For TiCoO3 (R-3), the biaxial strain in the (10-10) plane yielding an in-plane stress of 4.0 GPa to within 0.8 GPa is sought. Rigid-ion Morse calculations with LAMMPS are used for this purpose. The accessible settings were limited to -3, -1.5, +1.5 and +3 %, and no intermediate values were considered.

A value of -9.8 GPa results from the initial calculation at -3 %. -1.5 % was tried next, because the value so far was too low and more stretching needs more tensile stress. It gave -4.6 GPa.

A straight line through the last two runs reaches the target at about +1.0 %. The nearest available setting, +1.5 %, gives 4.0 GPa. The result falls within the tolerance, and the search was terminated at this point.

The calculations described above are collected below, ordered as they were performed.

| strain (%) | in-plane stress (GPa) |
|---|---|
| -3 | -9.8 |
| -1.5 | -4.6 |
| 1.5 | 4.0 |